Calculations with HSE06@PBE in GPAW are used to find the share of Ga replaced by Al at which Ga3InO6 (R3) attains a band gap of 4.5 eV, to within 0.1 eV. Before these calculations, the structures had been relaxed using LDA. Runs can be carried out at 0, 33.3, 66.7 and 100 %, and at no other setting.

Starting at 66.7 %, the calculation returns 5.0 eV. As the value exceeds the target and the direction of change is not yet known, a further run at 0 % is made. It yields 4.1 eV. By a linear estimate through the last two points, the target lies at about 30 %. The next run therefore uses 33.3 % and gives 4.6 eV. This satisfies the tolerance, which concludes the search.